## Screening of crystals that contain tin for a target volume per atom

The question addressed is which of 14 crystals that contain tin has a volume per atom of 14.983 Å³, within 0.700 Å³. The volume per atom is calculated one candidate at a time with MACE-MPA-0 in MACE 0.3.16. Each candidate is listed below with its mean atomic mass, which was known beforehand.

| candidate | structure | mean atomic mass (u) |
|---|---|---|
| Si2Ge3Sn7 | P3m1 | 92.1 |
| Zn2GeSnO6 | Ima2 | 41.8 |
| FeSn2 | I4/mcm | 97.8 |
| SrCaSn2O6 | Imm2 | 46.1 |
| Si6GeSn2C7 | Imm2 | 35.2 |
| BaSr3Sn4O12 | P-42m | 53.4 |
| ZrHfSn2Pb4O12 | Amm2 | 76.4 |
| SnPb4Se5 | R-3m | 134.2 |
| Sr2TiSnO6 | Pmm2 | 43.8 |
| Si5GeSnC5 | P3m1 | 32.7 |
| NiCuPdSn | Pmmm | 86.8 |
| AuSn | P6_3/mmc | 157.8 |
| InSn3 | Cu3Au type | 117.7 |
| Au3Pd3Sn2 | P-6m2 | 143.4 |

For crystals that contain tin, it is known from earlier results that a higher mean atomic mass mostly goes with a larger volume per atom. Candidates are chosen with this in mind. A first calculation was made for Si6GeSn2C7, giving 13.151 Å³. To bring the result up, a candidate with a higher mean atomic mass is needed. The next calculation is for Sr2TiSnO6, with a mean atomic mass of 43.8 u, and gives 13.128 Å³. With Sr2TiSnO6, the result moved in the wrong direction, contrary to the rule of thumb. The mean atomic mass alone is evidently not decisive, and the search was carried on. Since the result was too low, SrCaSn2O6 was chosen next for its higher mean atomic mass of 46.1 u. A value of 13.369 Å³ was obtained. The value is too low. The search moves to a higher mean atomic mass. For BaSr3Sn4O12, with 53.4 u, the result is 13.967 Å³. To bring the result up, a candidate with a higher mean atomic mass is needed. The next calculation is for ZrHfSn2Pb4O12, with a mean atomic mass of 76.4 u, and gives 14.561 Å³. Since this crystal meets the target, it is taken as the result of the search, which required five runs.